Among 13 crystals of two elements, a mean nearest-neighbour distance of 2.4119 Å (tolerance 0.0500 Å) is sought. Each candidate is calculated in turn with PBE+D3 using VASP.

The table below lists the mean atomic mass already known for each candidate.

```
candidate           mean atomic mass (u)
LaS (rock salt)                    85.48
SnO2 (I4_1/amd)                    50.24
KC (I4_1/acd)                      25.55
NaCl (rock salt)                   29.22
Mg3P2 (Pn-3m)                      26.97
As2Se3 (R-3m)                      77.35
CaBi3 (Cu3Au type)                166.75
SnO2 (P6_222)                      50.24
InSb (zinc blende)                118.29
NaPb (P4/mmm)                     115.09
Na2S3 (Cmc2_1)                     28.43
CdCl2 (R-3m)                       61.10
MgSe (zinc blende)                 51.64
```

In earlier results for crystals of two elements, the mean nearest-neighbour distance is mostly larger when the mean atomic mass is higher. This is used to choose the next candidate. For CdCl2, the first candidate, the mean nearest-neighbour distance comes out as 2.6625 Å. Too high. The next choice is NaCl, whose mean atomic mass is lower at 29.22 u. It yields 2.8213 Å. With NaCl, the result went the wrong way, so the mean atomic mass is not all that counts. The search goes on from here. Since the value is above the target, a candidate with a lower mean atomic mass follows: KC, at 25.55 u. Result: 2.1278 Å. Since the value is below the target, a candidate with a higher mean atomic mass follows: Na2S3, at 28.43 u. Result: 2.4137 Å. It matches the target of 2.4119 Å. Search complete after four runs.